Picking one of the crystals that contain phosphorus by its estimated Vickers hardness

We have 12 crystals that contain phosphorus. We want one with an estimated Vickers hardness of 6.2 GPa, give or take 0.2 GPa. Each candidate is calculated in turn with PBE in VASP. The following table lists the volume per atom of the candidates. All values come from earlier calculations.

\begin{tabular}{lrr}
\hline
candidate & structure & volume per atom (Å³) \\
\hline
B3P2N & P3m1 & 9.865 \\
Al2In2Sb2AsP & Pm & 29.047 \\
Ga4P3N & P-43m & 18.295 \\
Al5As4P & R3m & 22.983 \\
Ga5Sb2As2P & Imm2 & 25.470 \\
AlGa2As2P & Imm2 & 22.686 \\
In3SbAsP & Cm & 30.746 \\
Ga2AsP & R3m & 22.274 \\
In6SbAs2P3 & P31m & 29.051 \\
GaIn5P6 & P31m & 25.418 \\
GaIn2As2P & P3m1 & 26.653 \\
AlGa2P3 & I-4m2 & 20.869 \\
\hline
\end{tabular}

Earlier results on crystals that contain phosphorus help here. Where the volume per atom is larger, the estimated Vickers hardness is mostly lower. The next candidate is chosen on this basis.

Starting with AlGa2As2P, we obtain 6.5 GPa. We are above the target. We pick a crystal with a larger volume per atom. That is Al5As4P, with 22.983 Å³, and it gives 6.2 GPa. That crystal meets the target of 6.2 GPa. The search ends after two runs.